# Adjusting strain along [0001] under uniaxial stress to reach a target minimum direct gap in Ga3AlAs4 (P3m1)

Target for this search: a minimum direct gap of 0.31 eV for Ga3AlAs4 (P3m1), within 0.01 eV, set by choosing the strain along [0001] under uniaxial stress. The runs are done with PBE in VASP. The available settings are -1.5, -0.75, 0, +0.75 and +1.5 %, and runs at settings in between are not possible.

At -0.75 %, the first result is 0.44 eV. Since the value is too high and a single run gives no direction, -1.5 % is tried next, with a result of 0.46 eV.

Going the other way instead, the run at 0 % gives 0.41 eV. The last change moved toward the target without reaching it, and +1.5 %, further on, gives 0.31 eV. This lies within the tolerance, so the search ends here.

For reference, all runs carried out so far are collected here in the order they were made.

```
strain (%)  minimum direct gap (eV)
-0.75                          0.44
-1.5                           0.46
0                              0.41
1.5                            0.31
```